Sought: the share of Mg replaced by Ba at which MgS (rock salt) has a volume per atom of 32.1 Å³, within 0.7 Å³. Calculations with PET-OMAD-S in UPET. The available settings are limited to 0, 25, 50, 75 and 100 %.

At 75 %: 29.3 Å³. Too low. One run does not show which way to go, so a second run at 25 %: 22.4 Å³. A straight line through the last two results points to about 95 %. The nearest setting, 100 %, gives 31.9 Å³. That matches 32.1 Å³ within tolerance, and the search stops here, after three runs.